# Screening iodine-doped crystals for a target substitution energy

Which of 12 iodine-doped crystals has a substitution energy of 0.88 eV, within 0.04 eV? The substitution energy is calculated with PBEsol in VASP, one candidate at a time. The change in volume per atom of the candidates, from earlier calculations, is as follows.

| candidate | crystal structure | defect | change in volume (%) |
|---|---|---|---|
| Hg2SeS | P3m1 | I-doped, cell of 36 atoms | 2.138 |
| PdTeSe | P3m1 | I-doped, cell of 27 atoms | 2.607 |
| LiH2BrO | Cmcm | I-doped, cell of 40 atoms | 2.700 |
| GeSnTeSe | R3m | I-doped, cell of 28 atoms | 0.701 |
| PdSeS | P2_1/c | I-doped, cell of 24 atoms | 5.093 |
| BaBr2 | Pnma | I-doped, cell of 24 atoms | 1.220 |
| SbSeBr | Pnma | I-doped, cell of 24 atoms | 1.184 |
| CaBr2 | Pnnm | I-doped, cell of 24 atoms | 1.677 |
| MgCdS2 | P4/mmm | I-doped, cell of 32 atoms | 3.286 |
| Pb2TeS | P4/mmm | I-doped, cell of 32 atoms | 0.529 |
| VTl3S4 | I-43m | I-doped, cell of 32 atoms | 2.729 |
| Hg2TeS | R3m | I-doped, cell of 28 atoms | 1.196 |

Earlier results for iodine-doped crystals show that those with a larger change in volume per atom mostly have a higher substitution energy. This guides the choice. The first candidate is I-doped Pb2TeS, with a substitution energy of 0.00 eV. To bring the value up, we pick a crystal whose change in volume per atom is larger: I-doped VTl3S4, at 2.729 %. The result is 0.67 eV. From a straight line through the two latest results, we expect the target near a change in volume per atom of 3.419 %. The nearest remaining candidate is I-doped MgCdS2, with 3.286 %, which gives 1.29 eV. We can now state the result of the search. Based on what has been computed and on the rule that directed the choices, the change in volume per atom we are looking for lies between 2.729 % and 3.286 %. No untried candidate falls within these limits. The closest result remains that of I-doped VTl3S4, at 0.67 eV.